The aim is to find, among 13 phosphorus-doped crystals, a crystal whose change in volume per atom equals 1.6 % to within 0.3 %. Candidates are evaluated successively by PBEsol calculations with VASP. Previously calculated values of the distance to the site's neighbours are available for all candidates and are reported in the table that follows.

```
candidate	crystal structure	defect	mean distance to neighbours (Å)
Mg7ZnO8	P2/m	P-doped, cell of 32 atoms	2.3289
SnPb3Te3Se	P4/mmm	P-doped, cell of 32 atoms	2.9597
Si4Ge5Sn	Imm2	P-doped, cell of 30 atoms	2.3507
Al3InSb4	P-43m	P-doped, cell of 32 atoms	2.4680
MgHgSe2	R3m	P-doped, cell of 28 atoms	2.4567
CoSbS	P2_13	P-doped, cell of 24 atoms	2.3361
TaNbC2	Pmm2	P-doped, cell of 32 atoms	2.4197
Ga3InN4	P3m1	P-doped, cell of 32 atoms	2.2954
Y3Si2I	P-3m1	P-doped, cell of 24 atoms	2.8159
SiC	P6_3mc	P-doped, −1.6% biaxial strain in the (0001) plane, cell of 32 atoms	2.1364
PbTe	rock salt	P-doped, cell of 32 atoms	2.9602
Ga3AlN4	P3m1	P-doped, cell of 32 atoms	2.1815
Li2BiAsO6	R3	P-doped, cell of 40 atoms	1.7399
```

Earlier results for phosphorus-doped crystals show that those with a larger distance to the site's neighbours mostly have a smaller change in volume per atom. This tendency guides the choice of candidates.

The initial candidate, P-doped Al3InSb4, returns a change in volume per atom of -2.2 %. This result is too low, so a crystal with a smaller distance to the site's neighbours is chosen next: P-doped SiC, with a distance to the site's neighbours of 2.1364 Å. It gives 1.8 %. With this result, the desired crystal has been found after two runs in total.